# Which of the films with (110) faces has the wanted ionisation energy

Among 13 films with (110) faces, which one has an ionisation energy of 6.17 eV, within 0.10 eV? Calculations with PBEsol in VASP check one candidate at a time.

Earlier calculations give the band gap of each candidate. The table lists them.

| candidate | crystal structure | film | band gap (eV) |
|---|---|---|---|
| ScN(110) | rock salt | 6.3 Å | 0.86 |
| Sc3Al2N5(110) | I4/mmm | 8.7 Å | 0.82 |
| BN(110) | zinc blende | 7.6 Å | 2.35 |
| MgGeAs2(110) | I-42d | 10.6 Å | 0.87 |
| Sc4InN5(110) | I4/mmm | 9.0 Å | 0.79 |
| Si2Ge(110) | C2/m | 11.1 Å, H-capped | 1.11 |
| TiO2(110) | I4_1/amd | 9.3 Å | 2.25 |
| CdSnAs2(110) | I-42d | 6.5 Å | 0.25 |
| MgZnO2(110) | P4/mmm | 10.6 Å | 1.26 |
| TiSnSe4(110) | Imma | 7.8 Å | 0.24 |
| Cu2SiS3(110) | Cmc2_1 | 16.3 Å | 1.07 |
| Na3BrCl2(110) | I4/mmm | 5.7 Å | 4.79 |
| MgZnSe2(110) | I-42d | 4.1 Å | 2.73 |

We choose by band gap. For films with (110) faces, a larger band gap has mostly gone with a higher ionisation energy. First candidate: TiSnSe4(110). Result: 5.71 eV. The result is below the target. We pick a crystal with a larger band gap. This is Sc4InN5(110), at 0.79 eV. It gives 3.87 eV. Sc4InN5(110) went the wrong way, against the rule of thumb. The band gap alone does not decide the result. We continue. We need a higher value and therefore a larger band gap. The next candidate, MgZnSe2(110) (2.73 eV), yields 6.13 eV. This crystal matches the target. The search ends.